### Screening films that contain sulfur by ionisation energy

The goal is an ionisation energy of 5.667 eV, within 0.070 eV. There are 13 films that contain sulfur to choose from, and each is calculated with PBEsol in Quantum ESPRESSO 7.5 only when needed.

From earlier calculations, the band gap is already known for each candidate:

```
candidate	crystal structure	film	band gap (eV)
CsSO2F(010)	Pnma	6.3 Å	4.412
CsKS(110)	half-Heusler	10.9 Å	1.804
ZnCdSeS(11-20)	R3m	4.1 Å	2.215
Na2CdSnS4(001)	I-42m	9.9 Å	0.424
Na2SO4(010)	Fddd	4.9 Å	4.557
GaCuSeS(010)	Cc	3.8 Å	2.058
Ge3S2O4(101)	–	7 Å, S at the surface	1.048
LiZnPS4(100)	I-4	11.4 Å	2.550
Pb3TeSeS(11-20)	P3m1	10.9 Å	0.587
BiSbTe2S(010)	Pm	10.5 Å	0.526
Zn3Cd2Se2S3(11-20)	R3m	6.0 Å	2.081
ZnS(10-10)	P6_3mc	4.4 Å	0.773
InCuSeS(11-20)	P3m1	8.0 Å	0.550
```

In earlier results for films that contain sulfur, crystals with a larger band gap mostly show a higher ionisation energy. That is the rule used here to select candidates.

Starting with BiSbTe2S(010), the result is 4.954 eV. The result is too low, so the search moves to a larger band gap. For CsKS(110), with 1.804 eV, the value is 3.195 eV. For CsKS(110), the value moved the wrong way. The band gap alone does not decide the outcome, so we keep going. Since the result is too low, we pick a crystal with a larger band gap, namely Na2SO4(010) (4.557 eV), and get 6.394 eV. Drawing a straight line through the last two results gives a band gap of about 3.931 eV. The closest remaining candidate is CsSO2F(010), at 4.412 eV, which gives 6.377 eV. That is too high, so the next candidate should have a smaller band gap: LiZnPS4(100), with 2.550 eV. It gives 6.258 eV. Too high. A smaller band gap is needed, so GaCuSeS(010) (2.058 eV) is next, giving 5.684 eV. Since the result lies within the tolerance, the search is over and this crystal is the one sought.